# Finding the pressure at which Zn4TeSe2S (Pmm2) reaches a given lattice parameter a

Runs with PBEsol in Quantum ESPRESSO were made to find the pressure at which Zn4TeSe2S (Pmm2) had a lattice parameter a of 3.974 Å, within 0.004 Å. Only the settings 0, 1, 2 and 4 GPa were available for the runs.

A first calculation was made at 0 GPa. The result was 4.014 Å. Because pressure usually shortens the lattice parameters, a result that was too high indicated which side to search next. The workflow ran 2 GPa and obtained 3.975 Å. With the result within the tolerance around the target of 3.974 Å, the search was complete after two runs.